Using GPAW with PBE0@PBE, we calculate the band gap of 12 crystals that contain phosphorus one by one until one comes to 1.6 eV, within 0.1 eV. All crystals entered the calculations in structures previously relaxed with r2SCAN.

We start from the mean atomic mass of each candidate, already available and shown below.

| candidate | structure | mean atomic mass (u) |
|---|---|---|
| BaCd2P2 | P-3m1 | 84.82 |
| AlPS4 | I-4 | 31.03 |
| AlGaIn2As2P2 | Fmm2 | 67.27 |
| Al2Ga2SbAs2P | Ama2 | 62.00 |
| In6AsP5 | C222 | 76.56 |
| CdP2 | I4_122 | 58.12 |
| K4HgP2 | R-3m | 59.85 |
| Mg2SiGeP4 | I-4 | 34.15 |
| Al3InP4 | Pm | 39.96 |
| Al3GaP4 | Pm | 34.32 |
| AlIn2SbP2 | Imm2 | 73.39 |
| B2PN | P-4m2 | 16.65 |

Earlier results for crystals that contain phosphorus show that those with a higher mean atomic mass mostly have a smaller band gap. This guides the choice of candidates. Starting with B2PN, we obtain 2.7 eV. The result exceeds the target. We move to a higher mean atomic mass and take Al3InP4 (39.96 u), which yields 2.9 eV. Al3InP4 did not follow the expected trend: its result lies further from the target. Other factors besides the mean atomic mass matter, and the search continues. Since the value is above the target, we turn to In6AsP5, with a higher mean atomic mass of 76.56 u. It returns 1.6 eV. This is within the tolerance, so this crystal is the one sought.